### Which of the crystals that contain thallium meets the elastic constant C33 requirement

The task is to find which of 12 crystals that contain thallium has an elastic constant C33 of 55 GPa, within 3 GPa. We calculate the elastic constant C33 one candidate at a time with PET-OMAD-S in UPET. Earlier calculations give the volume per atom of each candidate, as listed below.

| candidate | structure | volume per atom (Å³) |
|---|---|---|
| RbTlO2 | R-3m | 16.620 |
| TlCuSe2 | I-42d | 25.087 |
| TlBiTeSe | R3m | 31.050 |
| Sr2InTlCd4 | R-3m | 25.722 |
| InTlS2 | I4/mcm | 24.778 |
| InTlS2 | R-3m | 23.420 |
| TlCu2S2 | I4/mmm | 18.286 |
| NaTlO2 | R-3m | 13.526 |
| LuTlTe2 | R-3m | 31.764 |
| Na2Tl | P6/mmm | 27.251 |
| AlTl5Bi6 | I4/mmm | 28.980 |
| KTlO2 | R-3m | 15.577 |

Earlier results for crystals that contain thallium show that a larger volume per atom mostly goes with a lower elastic constant C33. This guides the choice of the next candidate.

The search begins with AlTl5Bi6. Its elastic constant C33 comes out at 49 GPa. That is too low, so the next candidate has a smaller volume per atom: Na2Tl, at 27.251 Å³. It gives 39 GPa. Contrary to the guiding rule, Na2Tl lands further from the target. The volume per atom does not decide the outcome alone, and we go on. To raise the value, we pick a crystal with a smaller volume per atom, InTlS2 (R-3m) at 23.420 Å³. It gives 80 GPa. A linear estimate places the target at about 25.756 Å³ in volume per atom, so we run Sr2InTlCd4, whose volume per atom of 25.722 Å³ is nearest. The result is 57 GPa. This crystal fits the target of 55 GPa, and the search stops here.